**Dependence of the volume per atom of MgSnO2 (P4mm) on the pressure**

At what pressure does the volume per atom of MgSnO2 (P4mm) come to 16.592 Å³, within 0.200 Å³? To find out, calculations were run with r2SCAN+D3(BJ) in VASP 6.6.1. Calculations are available only at the settings 0, 2, 4 and 6 GPa.

At 0 GPa, the first calculation yields 16.988 Å³. The value so far is too high. Since pressure lowers the volume per atom, the next run used 4 GPa, which gave 15.337 Å³. The target is bracketed by the runs at 0 GPa and 4 GPa. A calculation at 2 GPa, in between, gives 15.988 Å³. The search ends without a suitable setting. The target of 16.592 Å³ falls between the results for the neighbouring settings 0 GPa and 2 GPa, yet both lie outside the tolerance. The nearest result is that of 0 GPa, at 16.988 Å³, and linear interpolation places the target at about 0.8 GPa.